Which biaxial strain in the (001) plane gives ZrSiO4 (I-4m2) a mean nearest-neighbour distance of 1.8453 Å, within 0.0007 Å? Runs with PBE in VASP are used to find it. Runs are available only at -3.6, -2.4, -1.2 and 0 %.

At -2.4 %, the first run gives 1.8355 Å.

The last result was too low. The next setting was chosen on the side indicated by a known effect. That effect is that stretching a crystal usually moves its atoms apart. With 0 %, the value is 1.8454 Å.

This value lies close enough to the target of 1.8453 Å. The search is complete.